### Minimum direct gap of Ag2S (Cmcm) as a function of thickness of a film with (010) faces

The aim is to find the thickness of a film with (010) faces at which the minimum direct gap of Ag2S (Cmcm) reaches 1.910 eV, within 0.050 eV. This is determined by calculations with PBE in the unnamed code. No settings other than 3.7, 7.4, 11.1 and 14.8 Å are accessible to calculation.

The first run, at 14.8 Å, gives 1.212 eV.

The value from the first run was too low, and that run already used an extreme setting. So the search can only go one way. 7.4 Å comes next and gives 1.903 eV. This result lies within the tolerance, and the search ended.